Films that contain silicon: selection by ionisation energy

This report covers a search among 10 films that contain silicon for an ionisation energy of 4.473 eV within 0.090 eV. Each candidate is calculated separately with PBE in CP2K 2026.2.

Table of band gaps for all candidates, taken from earlier calculations:

| candidate | crystal structure | film | band gap (eV) |
|---|---|---|---|
| HfSi2O6(001) | – | 8 Å, Hf at the surface | 1.33 |
| Si7Se2S12(110) | – | 14 Å, Se at the surface | 2.13 |
| MgSiO3(10-11) | R-3 | 7.9 Å | 3.12 |
| Si3Ge(001) | C2/m | 6.7 Å, H-capped | 1.71 |
| LaNbSi2O8(100) | I-4m2 | 10.4 Å | 2.30 |
| SiGe2Sn(11-20) | P3m1 | 6.2 Å, H-capped | 1.80 |
| Si2Ge(100) | C2/m | 11.8 Å, H-capped | 1.11 |
| MgSiN2(11-20) | P3m1 | 4.7 Å | 1.48 |
| SiGe(11-20) | P-3m1 | 11.9 Å, H-capped | 0.94 |
| TiSiC2(11-20) | P3m1 | 6.5 Å | 0.79 |

For films that contain silicon, earlier results link a larger band gap to a mostly higher ionisation energy. The next candidate is chosen on that basis.

1. First candidate: Si3Ge(001). Calculated ionisation energy: 4.989 eV.
2. Too high. Moving to a smaller band gap, MgSiN2(11-20) (1.48 eV) is calculated and yields 5.228 eV.
3. Contrary to the guiding rule, MgSiN2(11-20) is further from the target. Other factors besides band gap are involved, and the search goes on. Since the result is above target, Si2Ge(100) is chosen for its smaller band gap of 1.11 eV. It gives 4.637 eV.
4. Fitting a straight line to the last two results gives a band gap near 1.01 eV. SiGe(11-20), with 0.94 eV, is closest among those left and returns 4.447 eV.

That matches the target of 4.473 eV, so this crystal is the one sought. The search is complete after four runs.